Which of 10 crystals of space group R-3m has a formation energy of -1.436 eV/atom, within 0.060 eV/atom, is determined by calculating the formation energy for one candidate at a time with r2SCAN in VASP. For every candidate, the mean atomic mass is available in advance, as listed here.

| candidate | mean atomic mass (u) |
|---|---|
| Sr3Ta2O8 | 58 |
| TiNb2C | 61 |
| AlAg4 | 92 |
| NaAg7O4 | 70 |
| Nb8C5 | 62 |
| Zr3Ge3N8 | 43 |
| NaNiO2 | 28 |
| NaFeO2 | 28 |
| LiAgCl2 | 46 |
| ZrMoN2 | 54 |

A trend is known from earlier results for crystals of space group R-3m: a higher mean atomic mass mostly goes with a higher formation energy. It is applied here to guide the choice. A value of -0.779 eV/atom is calculated for the first candidate, Zr3Ge3N8. A lower mean atomic mass is sought because the last value is too high. The candidate NaNiO2 (28 u) is taken and gives -1.416 eV/atom. The crystal sought is thereby found, and no further candidates are examined.